## The substitution energy across point defects in crystals that contain germanium and a match to the target

I went looking among 10 point defects in crystals that contain germanium for one with a substitution energy of 2.8 eV (tolerance 0.1 eV), running SevenNet with SevenNet-l3i5 on one candidate after another.

For each candidate, the change in volume per atom is known from calculations done before:

```json
[
  {"candidate": "Si5GeC6", "crystal structure": "P3m1", "defect": "B-doped, cell of 48 atoms", "change in volume (%)": 0.7},
  {"candidate": "GeSn3O8", "crystal structure": "Immm", "defect": "Cl-doped, cell of 24 atoms", "change in volume (%)": 7.7},
  {"candidate": "ZnAg2GeTe4", "crystal structure": "I-4", "defect": "Ga-doped, cell of 32 atoms", "change in volume (%)": -0.1},
  {"candidate": "SiGeSn2O8", "crystal structure": "Cmmm", "defect": "Sb-doped, cell of 24 atoms", "change in volume (%)": 1.5},
  {"candidate": "Si5Ge2", "crystal structure": "R3m", "defect": "B-doped, cell of 42 atoms", "change in volume (%)": -2.3},
  {"candidate": "Co8Si7Ge", "crystal structure": "R3", "defect": "Au-doped, cell of 32 atoms", "change in volume (%)": 3.3},
  {"candidate": "Ti2Si3Ge", "crystal structure": "C222_1", "defect": "As-doped, cell of 24 atoms", "change in volume (%)": 0.2},
  {"candidate": "Si3Ge", "crystal structure": "P3m1", "defect": "As-doped, cell of 36 atoms", "change in volume (%)": 0.2},
  {"candidate": "Ni2Ge", "crystal structure": "P6_3/mmc", "defect": "Fe-doped, cell of 36 atoms", "change in volume (%)": -0.1},
  {"candidate": "SiGe", "crystal structure": "P-6m2", "defect": "Sb-doped, +0.8% biaxial strain in the (0001) plane, cell of 36 atoms", "change in volume (%)": 0.7}
]
```

Earlier results for point defects in crystals that contain germanium show that those with a larger change in volume per atom mostly have a higher substitution energy, so I used that to guide my choice.

I started with As-doped Si3Ge, whose substitution energy came out at 0.2 eV.

That was too low. I tried Au-doped Co8Si7Ge next, with a change in volume per atom of 3.3 %, which is larger, and found 2.8 eV.

So this one fits, and I did not need to look further.